Calculations with PBE, run in VASP, were used to find the biaxial strain in the (0001) plane that brings the density of Zr2Hf3N5 (R-3m) to 11.221 g/cm³, allowing a deviation of 0.010 g/cm³. For this question the available runs cover -1.5, -1, -0.5 and 0 % only.

Starting at 0 %, the calculation gives 11.031 g/cm³. Given that stretching a crystal usually lowers its density, a result that is too low calls for a move toward -1 %. The run there gives 11.158 g/cm³. A straight line through the last two runs reaches the target at about -1.50 %. The nearest available setting is -1.5 %, which gives 11.223 g/cm³. This result lies within the tolerance, and the search ends.

All runs from the steps above are collected in the table below, kept in the order in which they were done.

```
strain (%)  density (g/cm³)
0                    11.031
-1                   11.158
-1.5                 11.223
```